### Screening crystals that contain titanium for a target elastic constant C44

I was looking for one among 10 crystals that contain titanium with an elastic constant C44 of 58 GPa, to within 4 GPa. Each candidate was calculated in turn in UPET 0.3.1 using PET-MAD-S 1.6. I started from the formation energy values that earlier calculations had produced for the candidates:

```
candidate   structure  formation energy (eV/atom)
ScTiCN            R3m                      -1.502
ZrHf2TiN4       I-4m2                      -1.931
TiAlN2          P-4m2                      -1.463
Ti4NbN5          R-3m                      -1.824
Zr2TiSi2       P4/mbm                      -0.923
TiTa2N3        I4/mmm                      -1.363
Ti4WC2N3          R3m                      -1.313
Ti3Cu           Pm-3n                      -0.022
TiVCN          P4/mmm                      -1.242
Ti2CuAuSi4      P-4m2                      -0.369
```

For crystals that contain titanium, a higher formation energy had mostly gone with a lower elastic constant C44 in earlier results. I chose candidates with that in mind.

1. The first candidate was TiVCN, and its elastic constant C44 came out as 111 GPa.
2. That was too high, so I took a crystal with a higher formation energy next: Zr2TiSi2, with a formation energy of -0.923 eV/atom. It gave 106 GPa.
3. The result was above the target, so the next candidate needed a higher formation energy. I chose Ti2CuAuSi4 (-0.369 eV/atom), which gave 85 GPa.
4. Too high, so I moved to a higher formation energy and tried Ti3Cu, whose formation energy is -0.022 eV/atom. The result was 57 GPa.

With this crystal inside the tolerance, the search was complete after four runs.